# Finding a crystal with a chosen longitudinal speed of sound among crystals of space group P6_3/mmc

We look for a crystal with a longitudinal speed of sound of 3.917 km/s, give or take 0.200 km/s, among 10 crystals of space group P6_3/mmc. Each candidate is calculated in turn with PET-MAD-S 1.6 in UPET. We start from the known mean atomic mass of each candidate, listed here.

```
candidate,mean atomic mass (u)
Ti4SiC3,32
ScN,29
Hf4SiC3,97
MgReN2,60
GaInSe3,84
Zr4SiC3,54
ScZnAu,102
WMoN2,77
ScInO3,42
MgHfSi,77
```

In crystals of space group P6_3/mmc, as earlier results show, the longitudinal speed of sound mostly decreases as the mean atomic mass becomes higher. This served as our guide in the search. For ScN, the first candidate, the calculated longitudinal speed of sound is 8.172 km/s. Too high, so we move to a higher mean atomic mass. The candidate ScZnAu has 102 u and gives 3.963 km/s. This crystal is the one the search was after. Finding it took two runs in total.